The aim is to find the pressure at which the mean nearest-neighbour distance of CdS (zinc blende) equals 2.5272 Å to within 0.0010 Å. I use Stillinger-Weber calculations carried out with LAMMPS 22 Jul 2025. I could only run calculations at 0, 0.5, 1 and 2 GPa, so the answer is restricted to these settings.

My first run, at 2 GPa, gives 2.5004 Å. At this point my result was too low. It is known that pressure usually brings the atoms closer together, so the next setting I chose was 0.5 GPa, and it yielded 2.5198 Å. From a linear estimate based on the last two runs, I expect the target near -0.07 GPa. I run the closest available setting, 0 GPa, and obtain 2.5266 Å. This matches the target of 2.5272 Å within the tolerance, so I stopped the search after three runs.